Among 13 crystals that contain arsenic, a crystal with a bulk modulus of 52.6 GPa within 0.9 GPa is sought. The bulk modulus is obtained for one candidate after another from PET-OMAD-S calculations in UPET.

The following table summarises the volume per atom of the candidates, taken from earlier calculations.

```
candidate           volume per atom (Å³)
Ga7Sb3As3P (P1)                    24.56
VInCd2As4 (I-4)                    25.90
AlIn3SbAsP2 (Cm)                   26.83
Al4GaIn3As2P6 (Cm)                 22.77
Ga5SbAs2P2 (I-4m2)                 22.67
ZnCdAsCl (R3m)                     25.53
Al5SbAs3P (Cm)                     23.46
Nb2BAs (P6_3/mmc)                  14.61
AlIn2SbAs2 (Imm2)                  28.39
Ga5SbAs2P2 (R3m)                   22.68
YMg2AsC (P4mm)                     18.13
Al3Ga2InAs4P2 (P1)                 22.78
Ga3AsP2 (P3m1)                     20.94
```

Among crystals that contain arsenic, a larger volume per atom has in earlier results mostly gone with a lower bulk modulus. The choice of candidates is guided accordingly.

Starting with VInCd2As4, the calculation yields a bulk modulus of 59.7 GPa.

Since the result exceeds the target, the next candidate should have a larger volume per atom. This is AlIn3SbAsP2 (26.83 Å³), which gives 57.4 GPa.

With the result too high, a candidate with a larger volume per atom is selected, namely AlIn2SbAs2 at 28.39 Å³. It yields 52.5 GPa.

This is the crystal in question, and no further candidates are examined.